The task is to find the pressure at which CdCu2SiSe2S2 (Fmm2) has a band gap of 0.99 eV, within 0.01 eV. Calculations with PBEsol+D3 in SIESTA provide the answer. For this task, you pick your runs from 0, 0.5, 1 and 2 GPa and from nothing else.

At 2 GPa, the first calculation yields 1.03 eV.

The first value is too high, and the setting behind it already lies at the edge of the range. The remaining candidates all lie on one side, and 1 GPa comes next. It yields 0.98 eV.

This lies within the tolerance, so the search stops.

If you interpolate between the runs, you get about 1.200 GPa for exactly 0.99 eV.